Search among crystals that contain lead for a set maximum zone-centre phonon frequency without LO shift

Task: find which of 8 crystals that contain lead has a maximum zone-centre phonon frequency without LO shift of 621 cm⁻¹, within 20 cm⁻¹. The maximum zone-centre phonon frequency without LO shift is calculated for one candidate at a time, with MACE-MPA-0 in MACE.

The mean atomic mass of each candidate is already known:

\begin{tabular}{lrr}
\hline
candidate & structure & mean atomic mass (u) \\
\hline
Ge7Pb & Pmm2 & 89.45 \\
Si2Pb & I-4m2 & 87.79 \\
GePb9 & R3m & 193.74 \\
ZrAl2PbO6 & R32 & 44.84 \\
La2GePbO6 & P4/mmm & 65.36 \\
Ba3Nb2PbO9 & P6\_3/mmc & 63.27 \\
GePb3C2 & Imm2 & 119.71 \\
PbSnS2 & R-3m & 97.51 \\
\hline
\end{tabular}

Earlier results on crystals that contain lead are used here. In that group, the maximum zone-centre phonon frequency without LO shift is mostly lower where the mean atomic mass is higher.

The first run is on GePb3C2. It gives 401 cm⁻¹. Too low. We choose Si2Pb, with a lower mean atomic mass of 87.79 u. It gives 373 cm⁻¹. Si2Pb breaks the rule of thumb. Its result is further from the target, so the mean atomic mass alone is not enough. The search continues. To bring the value up, we choose a lower mean atomic mass. Ba3Nb2PbO9 has 63.27 u and gives 767 cm⁻¹. By a straight line through the last two results, the target lies near 72.36 u in mean atomic mass. La2GePbO6 is closest at 65.36 u. It gives 624 cm⁻¹. The target was 621 cm⁻¹. This crystal meets it, so the search stops.